## Matching a prescribed electron affinity within a set of films with (001) faces

Using GPAW with PBE, I determine which of 10 films with (001) faces has an electron affinity of 2.1 eV, to within 0.1 eV, by calculating one candidate after another. For each candidate the band gap is available from earlier calculations and is listed here.

```
candidate     crystal structure                   film  band gap (eV)
SiGeSn2(001)               C2/m       15.0 Å, H-capped          0.238
AlGaS3(001)                C2/m                  6.9 Å          1.874
BiVO4(001)               I4_1/a                  8.8 Å          1.912
GeSnO4(001)              P2_1/c                  7.7 Å          1.167
HfO2(001)                rutile                  8.1 Å          3.186
NaBiO2(001)                C2/c                  4.8 Å          2.360
Si5S2O8(001)                  –  9 Å, S at the surface          2.855
KI(001)               rock salt                 14.4 Å          3.825
NaVO3(001)                 C2/c                  5.6 Å          3.133
MgS(001)              rock salt                 12.9 Å          2.735
```

Earlier results for films with (001) faces show that those with a larger band gap mostly have a smaller electron affinity. I use this to guide the choice of the next candidate.

1. I start with AlGaS3(001). Its electron affinity comes out as 4.8 eV.
2. Since the result exceeds the target, I choose KI(001), with a larger band gap of 3.825 eV. It yields 1.9 eV.
3. The last value is too low. I continue with HfO2(001), whose band gap of 3.186 eV is smaller, and get 2.0 eV.

This crystal is the one I was looking for, so the search ends here.